Worked exercise: screening crystals of space group Fm-3m for a given Drude plasma energy

Using PBEsol in VASP, we calculated the Drude plasma energy of one candidate at a time, looking among 10 crystals of space group Fm-3m for a value of 4.595 eV within 0.200 eV. Each candidate's Fermi velocity had been calculated earlier. The values were as follows.

```
candidate,mean Fermi velocity (×10⁵ m/s)
AlAg3,13.393
NbFe3,3.395
AlCu3,11.885
TiCu3,3.297
HfZn3,5.798
TaW3,7.772
Ru3Si,2.366
Fe3Sn,3.319
AlMo3,4.572
GaFe3,2.593
```

The choice was guided by earlier results for crystals of space group Fm-3m: among them, a higher Fermi velocity mostly came with a higher Drude plasma energy.

The search started with AlMo3. Its Drude plasma energy was 5.961 eV. The last value exceeded the target, so Ru3Si, with its lower Fermi velocity of 2.366 ×10⁵ m/s, was calculated next, giving 4.577 eV. This crystal fell within the tolerance, so the search was complete after two runs.